Question: at which biaxial strain in the (111) plane does the minimum direct gap of Cs2PtI6 (Fm-3m) reach 0.682 eV, within 0.004 eV? Answered by calculations with r2SCAN+rVV10 in VASP 6.6.1. The admissible settings are 0, +0.8, +1.6 and +2.4 %, and no others.

First run, at 0 %: 0.598 eV.

The starting setting was at one end of the range, and it fell short. Hence only settings on the opposite side are left, and +0.8 % is tried next, giving 0.627 eV.

By a straight line through the last two points, the target lies at about +2.32 %. Next run at +2.4 %, the nearest possible setting, gives 0.682 eV.

This is close enough to the target, and the search ends here after three runs.